## Finding a crystal with a given electron affinity among films with (010) faces

Below, 12 films with (010) faces are examined one at a time until one has an electron affinity within 0.10 eV of 2.85 eV. Each electron affinity is calculated with PBEsol in VASP.

The table below lists the band gap of each candidate, taken from earlier calculations.

```
candidate,crystal structure,film,band gap (eV)
RuP2(010),Pnnm,11.7 Å,0.4
Sc2Ge2Te3Se2(010),Cm,11.4 Å,0.8
NaLiAl2O4(010),C2/m,5.7 Å,3.6
AlInAsP(010),Cc,8.2 Å,1.3
CaLiN(010),Pnma,5.4 Å,0.6
Mg2SiO4(010),Pbam,4.4 Å,2.8
Mg4ZnO5(010),Immm,6.3 Å,2.7
ScInN2(010),Pna2_1,10.6 Å,1.6
Al3GaIn2As3P3(010),Cm,18.2 Å,1.0
BaSnS2(010),P2_1/c,18.0 Å,1.7
AlGa3As3P(010),Cm,4.0 Å,1.6
MgCd2HgSe4(010),Cm,10.7 Å,1.3
```

Among films with (010) faces, a larger band gap has mostly gone with a smaller electron affinity in earlier results. We use this to pick the next candidate. For the first candidate, BaSnS2(010), the electron affinity comes out as 2.07 eV. Too low. Moving to a smaller band gap, the search takes Al3GaIn2As3P3(010), at 1.0 eV, which returns 4.24 eV. Since the result exceeds the target, the next choice is ScInN2(010), whose band gap of 1.6 eV is larger. It yields 2.89 eV. This crystal meets the target of 2.85 eV, and the search stops after three runs.